Using r2SCAN in VASP, we calculate the density of 12 crystals of space group I-4m2 that contain nitrogen one by one until a value of 6.37 g/cm³, within 0.20 g/cm³, is found.

The table below lists the known mean atomic mass of every candidate.

```
candidate  mean atomic mass (u)
AlIn2PN2                  52.60
AlIn2SbN2                 67.73
LaSc2AlN4                 38.98
AlIn2N3                   49.77
AlIn2Sb2N                 85.69
Ga4InN5                   46.37
AlGa2As2N                 55.05
HfVCN                     63.86
AlIn2AsN2                 59.93
Al2Ga3N5                  33.32
YSc2AlN4                  32.73
Hf2NbMoN4                 75.23
```

Earlier results for crystals of space group I-4m2 that contain nitrogen show that those with a higher mean atomic mass mostly have a higher density. This tendency guides the choice among the candidates.

We start with YSc2AlN4, which gives 4.65 g/cm³.

With the result below the target, we continue with Ga4InN5, whose mean atomic mass is higher at 46.37 u. It gives 6.30 g/cm³.

This crystal matches the target of 6.37 g/cm³ within the tolerance and is the one that was looked for.